We sought to identify which of 10 silicon-doped crystals has a change in volume per atom of -1.73 %, to within 0.09 %, by calculating the change in volume per atom of one candidate at a time with r2SCAN+D4 in the unnamed plane-wave code.

Earlier calculations provide the distance to the site's neighbours of each candidate. These are collected in the following table.

| candidate | crystal structure | defect | mean distance to neighbours (Å) |
|---|---|---|---|
| In3AsP2 | P3m1 | Si-doped, cell of 24 atoms | 2.56 |
| AlGaBAs3 | P3m1 | Si-doped, cell of 54 atoms | 2.35 |
| Zn2AsHO5 | P-1 | Si-doped, cell of 36 atoms | 1.63 |
| GaAg3 | Cu3Au type | Si-doped, cell of 32 atoms | 2.86 |
| Bi2S2O | Cmme | Si-doped, cell of 30 atoms | 2.83 |
| InP | rock salt | Si-doped, cell of 32 atoms | 2.48 |
| InAs | Imm2 | Si-doped, +2.25% biaxial strain in the (110) plane, cell of 32 atoms | 2.45 |
| AlIn4As2P3 | R3m | Si-doped, cell of 30 atoms | 2.54 |
| BaIn2O4 | P2_1/m | Si-doped, cell of 28 atoms | 1.87 |
| Al4SbAs2P | P-42m | Si-doped, cell of 64 atoms | 2.45 |

Earlier data for silicon-doped crystals suggest that the distance to the site's neighbours and the change in volume per atom vary together: where the distance to the site's neighbours is larger, the change in volume per atom is mostly larger as well. The choice of candidates followed this pattern.

The search started with Si-doped In3AsP2, yielding 0.61 %. The result lies above the target. The next candidate, Si-doped Zn2AsHO5, has a smaller distance to the site's neighbours (1.63 Å) and gave -1.72 %. As the value lies within the tolerance, this is the crystal sought, found after two runs.